This search covers 16 crystals of three elements. The target is an elastic constant C13 of 185.80 GPa, within 5.00 GPa. PBEsol calculations in VASP are run for one candidate at a time.

Earlier calculations provide one volume per atom per candidate. The table lists these values.

<table>
<tr><th>candidate</th><th>structure</th><th>volume per atom (Å³)</th></tr>
<tr><td>In3BiO6</td><td>R3</td><td>13.593</td></tr>
<tr><td>Na2HgO2</td><td>I4/mmm</td><td>15.432</td></tr>
<tr><td>BaSnO3</td><td>R-3</td><td>16.191</td></tr>
<tr><td>Ni2RuSi6</td><td>P-3m1</td><td>13.600</td></tr>
<tr><td>AlAsO4</td><td>I-4</td><td>16.541</td></tr>
<tr><td>ZrWC</td><td>P3m1</td><td>14.132</td></tr>
<tr><td>Cs2NaF3</td><td>P-3m1</td><td>21.303</td></tr>
<tr><td>Ti3MoSi2</td><td>P-3m1</td><td>14.481</td></tr>
<tr><td>Rb3I2Br</td><td>P4/mmm</td><td>38.851</td></tr>
<tr><td>SrHfCu10</td><td>P6/mmm</td><td>14.223</td></tr>
<tr><td>BPSe4</td><td>I-4</td><td>22.323</td></tr>
<tr><td>MgSnN2</td><td>P3m1</td><td>14.036</td></tr>
<tr><td>Co2NiIr</td><td>P4/mmm</td><td>11.425</td></tr>
<tr><td>BaFe2As2</td><td>I4/mmm</td><td>19.004</td></tr>
<tr><td>NaAgCl2</td><td>R3m</td><td>27.124</td></tr>
<tr><td>Zr2HfC3</td><td>I4/mmm</td><td>12.563</td></tr>
</table>

The choice of candidates follows a trend seen in earlier results for crystals of three elements. In these, a larger volume per atom usually comes with a lower elastic constant C13.

1. The search begins with Ti3MoSi2, which gives an elastic constant C13 of 85.48 GPa.
2. The result falls short of the target. So we choose Co2NiIr, whose volume per atom is smaller at 11.425 Å³. Its result is 184.63 GPa.

This crystal meets the requirement. The search ends after two runs.